Here we ask which of 10 crystals that contain aluminium comes within 0.050 mₑ of an effective hole mass of 1.325 mₑ. Calculations with PBEsol in VASP are run for one candidate after another.

Earlier calculations provide the band gap of every candidate, as listed here.

| candidate | band gap (eV) |
|---|---|
| Al2In4As5P (Cm) | 0.38 |
| Al3GaB2N6 (P1) | 4.42 |
| LaAlP2 (P3m1) | 0.44 |
| AlGaB2O6 (R-3) | 4.94 |
| La2AlGaO6 (P4/mcc) | 3.41 |
| InAlN2 (Pmc2_1) | 1.34 |
| Al4Bi2SbAs (P-42m) | 0.30 |
| Y2Sc2AlGaN6 (C2) | 0.70 |
| Ca3NbAlO7 (I4mm) | 0.61 |
| Al3In2P5 (Imm2) | 1.46 |

We can use what earlier results tell us about crystals that contain aluminium. In these, the ones with a larger band gap mostly also have a larger effective hole mass, and this steers the search.

Starting with Al4Bi2SbAs, we find an effective hole mass of 0.066 mₑ. Too low. The next candidate should have a larger band gap, so we pick AlGaB2O6, with 4.94 eV, and get 1.335 mₑ. This is the crystal we were looking for.